### Adjustment of biaxial strain in the (0001) plane to reach a set in-plane stress for NbP (WC type)

This search determined the biaxial strain in the (0001) plane at which the in-plane stress of NbP (WC type) equalled -2.137 GPa within 0.400 GPa, using PBE in CP2K 2026.2. The available settings were limited to -1.5, -0.75, +0.75 and +1.5 %, and no runs were made at other values.

Starting at -1.5 %, the calculation returned -4.176 GPa. +0.75 % was tried next and gave 1.952 GPa. It had been chosen because the value was too low and because more stretching needs more tensile stress. The straight line through the two most recent results crossed the target near -0.75 %. At -0.75 %, the nearest available setting, the result was -2.040 GPa. This was within the tolerance, and the search ended.